Screening crystals that contain gallium for a target formation energy

One candidate at a time, the formation energy is calculated with PBEsol in ABINIT 10.8.3 until one of 16 crystals that contain gallium gives −2.3924 eV/atom within 0.0900 eV/atom. The table gives the known mean atomic mass of each candidate.

```
candidate         structure  mean atomic mass (u)
Ga4Bi2SbP             I-42m                   106
YGaN2                 P-4m2                    47
GaInAs2                P3m1                    84
Ga2Si2O7               C2/m                    28
Al3GaIn2As3P3            Cm                    58
Ga2Au          antifluorite                   112
GaSiPbH                P3m1                    77
Ga6SbAs4P              P3m1                    73
AlGa3S6                  R3                    43
YGa2InO6                 R3                    44
AlGa2AsP2             I-4m2                    51
GaTlAsP                Ima2                    95
YAl2GaO6                R32                    31
GaAlSb2                 R3m                    85
Ga3SbP4               I-42m                    57
AlGa2Sb2As             P3m1                    81
```

Earlier results for crystals that contain gallium show that a higher mean atomic mass mostly goes with a higher formation energy. This guides the choice of the next candidate.

Starting with AlGa3S6, the formation energy comes out as −0.7152 eV/atom. A lower mean atomic mass should lower the result. Candidate Ga2Si2O7 (28 u) gives −2.3901 eV/atom. This crystal meets the target within tolerance, found after two runs. End of search.